At what pressure does the density of CdSnO2 (P4/nmm) reach 6.68 g/cm³, within 0.02 g/cm³? To be settled by rVV10 calculations in the unnamed code. Possible settings for the runs: 0, 0.5, 1, 1.5 and 2 GPa only.

First run at 0 GPa: 6.41 g/cm³. As the value is too low and pressure raises the density, the search moves to 1 GPa. This gives 6.59 g/cm³.

From a linear estimate the target lies at about 1.50 GPa. The run at 1.5 GPa, as near as is available, gives 6.67 g/cm³. That meets the target of 6.68 g/cm³ within tolerance. No further runs needed.